Here the candidates are 9 crystals of space group P6/mmm, and the target is a density of 10.1 g/cm³ within 0.2 g/cm³. We compute it with PBE in VASP 6.6.1 for one crystal at a time.

The mean atomic mass is already known for every candidate and is listed below.

```
candidate  mean atomic mass (u)
LaAg3Si2                     86
CaZn2                        57
LaIr3SiGe                   136
TaAl2                        78
TaGa2                       107
CaPd5                        95
TaB2                         68
HfGa2                       106
YMn6Sn6                      87
```

In earlier work on crystals of space group P6/mmm, crystals with a higher mean atomic mass mostly had a higher density. We rely on this trend, within crystals of space group P6/mmm, to pick the next candidate.

For LaAg3Si2, the first crystal we calculate, the density is 7.2 g/cm³. With the value too low, the next choice is TaGa2, which has a higher mean atomic mass of 107 u and gives 10.8 g/cm³. A straight line through the last two results puts the target at a mean atomic mass of about 103 u. Of the crystals left, HfGa2 comes nearest (106 u), and it gives 10.1 g/cm³. This crystal matches the target of 10.1 g/cm³, and the search ends after three runs.